To find out which pressure brought the lattice parameter a of ZnSe (zinc blende) to 5.646 Å (within 0.003 Å), I did a series of calculations in MACE with MACE-MPA-0+D3(BJ). The calculations could only be run at 0, 0.5, 1 and 2 GPa.

My first run was at 0.5 GPa. It gave 5.659 Å. The result so far was too high, and pressure usually shortens the lattice parameters. That pointed to 1 GPa as the next setting, which gave 5.646 Å. The result was within the tolerance, which ended the search after two runs.